The task is to find, among 11 crystals that contain cadmium, one whose band gap is 0.338 eV within 0.030 eV. The band gap comes from PBEsol calculations in SIESTA 5.4.2, run for one candidate at a time. Before these calculations, the structures had been relaxed with r2SCAN. Here is the mean atomic mass for all candidates, which was known beforehand.

<table>
<tr><th>candidate</th><th>structure</th><th>mean atomic mass (u)</th></tr>
<tr><td>Cd2Sn2Bi3Sb</td><td>C2</td><td>151.4</td></tr>
<tr><td>CdSnP2</td><td>Pmn2_1</td><td>73.3</td></tr>
<tr><td>ScTaCdAs</td><td>Pmmn</td><td>103.3</td></tr>
<tr><td>ZnCd4Se2S3</td><td>R3m</td><td>76.9</td></tr>
<tr><td>BaCd2AsP</td><td>P4mm</td><td>93.6</td></tr>
<tr><td>Cd4SeS3</td><td>P3m1</td><td>78.1</td></tr>
<tr><td>Ca3Hf3Cd2C2</td><td>P-4m2</td><td>90.5</td></tr>
<tr><td>Mg4ZnCd2O7</td><td>Cm</td><td>35.7</td></tr>
<tr><td>ZnCdSn6Te8</td><td>I4/mmm</td><td>119.4</td></tr>
<tr><td>Cd12Te2SeS9</td><td>P31m</td><td>82.2</td></tr>
<tr><td>MgCd2Hg3S6</td><td>P3m1</td><td>86.9</td></tr>
</table>

Earlier results for crystals that contain cadmium show that those with a higher mean atomic mass mostly have a smaller band gap. That guides the choice of the next candidate.

The search begins with ScTaCdAs, which gives 0.000 eV.

Since the value falls short, a candidate with a lower mean atomic mass comes next. That is Cd4SeS3 (78.1 u), which gives 0.803 eV.

The straight line through the two most recent results crosses the target at a mean atomic mass of about 92.7 u. BaCd2AsP, at 93.6 u, is the closest candidate left and gives 0.345 eV.

The value is acceptably close to 0.338 eV, which makes this crystal the answer.